Tuning the mean nearest-neighbour distance of Na2MgZnAs2 (P-4m2) by biaxial strain in the (001) plane

The aim is to find the biaxial strain in the (001) plane that brings the mean nearest-neighbour distance of Na2MgZnAs2 (P-4m2) to 2.7501 Å, within 0.0005 Å. Each run is a PBEsol calculation in Quantum ESPRESSO 7.5. For reference, the available settings are -2, -1, 0, +1 and +2 %, and no others.

We begin at +1 %, which gives 2.7527 Å. A value that is too high calls for a change of setting, and stretching a crystal usually moves its atoms apart. The next choice is 0 %, with a result of 2.7504 Å. This falls within the tolerance, so the search is complete.